**Which of the crystals of space group P3_121 has the wanted density**

The question here is which of 10 crystals of space group P3_121 has a density of 2.348 g/cm³, within 0.200 g/cm³. The density is calculated with PBE in VASP, one candidate at a time. The table below gives the mean atomic mass of every candidate, which is known beforehand.

```
candidate,mean atomic mass (u)
GaPO4,27.45
ZnS,48.72
BSbO4,32.76
AlAsO4,27.65
HgS,116.33
HfO2,70.16
BeH2,3.68
GeO2,34.88
HgTe,164.09
GaAsO4,34.77
```

We rely on a trend seen in earlier results for crystals of space group P3_121. Those with a higher mean atomic mass mostly have a higher density.

1. First we calculate GaAsO4, which gives 3.936 g/cm³.
2. The value is too high, which points to a lower mean atomic mass. The next choice, BeH2 at 3.68 u, yields 0.786 g/cm³.
3. From a linear estimate based on the last two results, the target should lie at a mean atomic mass of roughly 19.10 u. We take GaPO4, whose mean atomic mass of 27.45 u is nearest, and get 3.353 g/cm³.

No candidate was found. Going by the results collected and the rule used to choose candidates, a crystal that meets the target would have a mean atomic mass between 3.68 u and 27.45 u. None of the candidates still untried falls there. The best result, 3.353 g/cm³, belongs to GaPO4.